Sought is the strain along [010] under uniaxial stress that brings the transverse strain of Ti2NbSi6 (C222) to −0.170 %, to within 0.020 %, as calculated with PBE in VASP. Runs can be done only at -1.5, -0.75, +0.75 and +1.5 %.

The first run, at −0.75 %, gives 0.090 %.

Here the value is too high. It is known that a crystal that is stretched in one direction usually shrinks across it, so +0.75 % is chosen next. The run gives −0.089 %.

By a linear estimate from the last two runs, the target lies near +1.43 %. The closest setting available, +1.5 %, gives −0.176 %.

Here the result meets the target of −0.170 % within the tolerance, and the search is finished.

All runs described above are listed below in the order in which they were made.

```
strain (%)  transverse strain (%)
−0.75                       0.090
0.75                       −0.089
1.5                        −0.176
```